Our question is this: which biaxial strain in the (0001) plane brings the maximum atomic spin moment of Zn12WMo (R-3m) to 0.183 μB, to within 0.004 μB? To find out, we run calculations with PW91 in SIESTA 5.4.2. One practical point before we go on: calculations can be done only at -4.5, -3, -1.5 and 0 %.

The calculation at 0 % comes first and gives 0.191 μB. Here is what we know so far: the first run used the end of the range, and its value is too high. The remaining settings all lie on one side of it. Trying -3 % next, we get 0.165 μB. Following a straight line through the last two runs, the target should be at about -0.9 %. So we try -1.5 %, the nearest available setting, and get 0.182 μB. We have hit the target of 0.183 μB closely enough, so no more runs are needed. In total the search took three runs.